Among 13 films that contain germanium, the aim was to find one whose surface energy is 0.964 J/m², give or take 0.060 J/m². Each candidate was calculated in turn with SevenNet-0+D3(BJ), using SevenNet. The table below gives the mean nearest-neighbour distance for each candidate, taken from earlier calculations.

```
candidate          crystal structure    film  mean nearest-neighbour distance (Å)
SiGe2Pb3C6(10-10)               P31m  15.6 Å                                2.026
ZrGeO4(010)                     Cmmm  13.5 Å                                1.939
Al2SiGeO7(010)                    Cm   3.9 Å                                1.768
HfGeO4(010)                     Cmmm  10.0 Å                                1.945
Si3GeO8(010)                    Cmmm   9.1 Å                                1.763
GeO2(001)                     rutile   4.3 Å                                1.791
SiGeO4(001)                   P2_1/c   7.0 Å                                1.704
Mg6SiGe2(100)                   Immm   4.5 Å                                2.699
TiGeO4(010)                     Cmmm  12.9 Å                                1.875
LiGeBO4(100)                     I-4   9.0 Å                                1.578
SiGeN2O(100)                    P2_1   9.7 Å                                1.688
GeSnO4(001)                   P2_1/c   5.1 Å                                1.881
Ca4SiGe(101)                  P4/mmm   8.2 Å                                3.047
```

Past results for films that contain germanium show the mean nearest-neighbour distance and surface energy moving in opposite directions for the most part, with a larger mean nearest-neighbour distance generally meaning a lower surface energy. That shaped the order of the search. SiGeO4(001) was calculated first and gave a surface energy of 1.820 J/m². That is too high, so the next candidate had a larger mean nearest-neighbour distance: Mg6SiGe2(100), at 2.699 Å. It gave 0.973 J/m². So this is the crystal in question, and the search ended after two runs.